Calculations with LDA in SIESTA 5.4.2 are used to find a pressure for TaPt2Te6 (C2/m). At that setting, the lattice parameter a should equal 20.0427 Å within 0.0100 Å. Calculations are available only at the following settings: 0, 1.5, 3 and 4.5 GPa.

We begin at 0 GPa. The result is 20.2276 Å.

So far the result is too high. It is known that pressure usually shortens the lattice parameters. The search therefore moves to 1.5 GPa. The value there is 20.1416 Å.

On a linear estimate, the target lies at about 3.2 GPa. The nearest setting we can use is 3 GPa. There the value is 20.0489 Å.

The target of 20.0427 Å is thus met. The search required three runs.